# Searching films with (001) faces for a crystal with the ionisation energy I need

Among 10 films with (001) faces, I looked for one with an ionisation energy of 6.6 eV (within 0.1 eV), calculating the candidates one after another with LDA in Quantum ESPRESSO. The crystal structures were relaxed beforehand with PBEsol. Here are the values of band gap for the candidates, all from earlier calculations:

\begin{tabular}{lrrr}
\hline
candidate & crystal structure & film & band gap (eV) \\
\hline
CsSbO2(001) & C2/c & 9.4 Å & 2.3 \\
SnTe(001) & rock salt & 9.4 Å & 0.2 \\
AlGaSi2O7(001) & – & 9 Å, Ga at the surface & 4.0 \\
Zn3Cd2F10(001) & – & 8 Å, Cd at the surface & 2.7 \\
PtI2(001) & P2\_1/c & 13.4 Å & 0.6 \\
NaBr(001) & rock salt & 11.9 Å & 4.0 \\
Cu4Au2S3(001) & – & 8 Å, Au at the surface & 0.8 \\
Zn3Hg2F10(001) & – & 8 Å, Hg at the surface & 2.1 \\
ZrHfO4(001) & – & 8 Å, O at the surface & 3.3 \\
Al2Si2O7(001) & – & 9 Å, Al at the surface & 4.7 \\
\hline
\end{tabular}

In earlier results for films with (001) faces, those with a larger band gap have mostly had a higher ionisation energy as well, and this guides the choice here.

For the first candidate, Cu4Au2S3(001), the calculated ionisation energy is 5.0 eV. The value falls short, so the next choice is ZrHfO4(001), whose band gap of 3.3 eV is larger. Its result is 6.7 eV. Since this meets the target value 6.6 eV, the search is finished.